Calculations with PBEsol in the unnamed code are used to find the pressure that brings the lattice parameter c of NiS (NiAs type) to 4.935 Å, within 0.007 Å. Calculations can be done at 0, 5, 10 and 15 GPa and at no other setting.

The first run, at 0 GPa, gives 5.072 Å. It is known that pressure usually shortens the lattice parameters. With the current value too high, the search continues at 5 GPa, which yields 5.021 Å. The last two runs, joined by a straight line, point to about 13.4 GPa. At 15 GPa, the nearest setting available, the result is 4.939 Å. The result lies close enough to 4.935 Å, so the search stops after three runs.